**Tuning the maximum atomic spin moment of Co2Rh3Ru (C2/m) by biaxial strain in the (001) plane**

The aim is to find the biaxial strain in the (001) plane that brings the maximum atomic spin moment of Co2Rh3Ru (C2/m) to 0.995 μB, to within 0.020 μB. Calculations use PBEsol in VASP. We can run at -1.2, 0, +1.2 and +2.4 % only.

We start at +2.4 % and obtain 1.357 μB. Because the first run already sat at one end of the range and came out too high, the search can only move to one side. With 0 %, the result is 1.156 μB.

From a straight line through the two latest results, the target should lie near −1.9 %. The closest setting, −1.2 %, gives 0.991 μB. That is close enough to the target of 0.995 μB, and the search stops here.